**Finding the shear strain between [100] and [001] that gives CuPt (P4/mmm) a chosen mean nearest-neighbour distance**

This part searches for a value of the shear strain between [100] and [001] that brings the mean nearest-neighbour distance of CuPt (P4/mmm) to 2.577 Å. Results within 0.001 Å count as a match. The method is SevenNet-l3i5, and the program is SevenNet. Results can be computed for 0, +0.75, +1.5 and +2.25 %, but not for any other setting.

At 0 %, the first run gives 2.595 Å. A value above the target at the end of the range leaves only one direction open. The run with +1.5 % comes next and gives 2.581 Å. I drew a straight line through the last two results. It meets the target at about +1.93 %. The nearest setting is +2.25 %, which gives 2.575 Å. The target of 2.577 Å cannot be met with the available settings. It lies between the results of the neighbours +1.5 % and +2.25 %. Both results are outside the tolerance. The nearest is +2.25 %, at 2.575 Å. The target would be reached at about +2.00 % on a straight line between them.